**Finding the pressure that gives MoS2 (2H-MoS2 type) a chosen volume per atom**

Calculations with PBE+D3(BJ) in the unnamed code are used to find the pressure at which the volume per atom of MoS2 (2H-MoS2 type) comes to 16.7 Å³, within 0.1 Å³. Calculations can be run only at the settings -2, -1, 0, 0.9, 2.1, 4.5, 9, 15, 18, 22.5, 30 and 60 GPa, so the answer has to be taken from among these values.

The first run, at 0 GPa, gives 17.3 Å³. Here the value is too high, and pressure lowers the volume per atom. This points to 15 GPa as the next setting, which yields 14.8 Å³. The last two results, joined by a straight line, reach the target at about 3.60 GPa. A run at 4.5 GPa, the nearest setting, gives 16.2 Å³. Drawing a straight line through the two latest points puts the target at roughly 0.75 GPa. At 0.9 GPa, the nearest available setting, the result is 17.0 Å³. A straight line through the last two runs reaches the target at about 2.25 GPa. The nearest available setting is 2.1 GPa, which gives 16.7 Å³. Since this falls within the tolerance, the search is complete after five runs.